Target transverse speed of sound among crystals that contain zinc

Which of 13 crystals that contain zinc has a transverse speed of sound of 1.78 km/s, within 0.06 km/s? Transverse speed of sound is calculated for one candidate at a time with SevenNet-0 in SevenNet.

Earlier calculations give the following mean nearest-neighbour distance for each candidate.

| candidate | structure | mean nearest-neighbour distance (Å) |
|---|---|---|
| ZnAlGaSe4 | I-4 | 2.45 |
| Mg3Zn2CdO6 | Pm | 2.01 |
| ZnGeN2 | R3m | 1.89 |
| Zn3O4 | Fd-3m | 2.00 |
| Na2ZnGeO4 | C222_1 | 1.93 |
| ZnAl3FeNi3 | P4mm | 2.47 |
| MgZn2CdSe4 | Cm | 2.53 |
| MnZnS2 | R3m | 2.37 |
| Zn2AlCuTe4 | Aem2 | 2.60 |
| MgZn4O5 | Cm | 2.00 |
| Zn4Te3Se | Pm-3m | 2.84 |
| ScZnGaO4 | Imma | 2.03 |
| HfZn3AlGa2 | C2/m | 2.80 |

The choice of the next candidate follows a trend seen in earlier results for crystals that contain zinc: a larger mean nearest-neighbour distance mostly comes with a lower transverse speed of sound.

First calculated: Mg3Zn2CdO6, with a transverse speed of sound of 2.97 km/s.

Above target. A candidate with a larger mean nearest-neighbour distance is taken: HfZn3AlGa2, mean nearest-neighbour distance = 2.80 Å, giving 2.06 km/s.

Since the value is above the target, Zn4Te3Se is chosen for its larger mean nearest-neighbour distance (2.84 Å). Result: 1.77 km/s.

The crystal sought has been found, after three runs.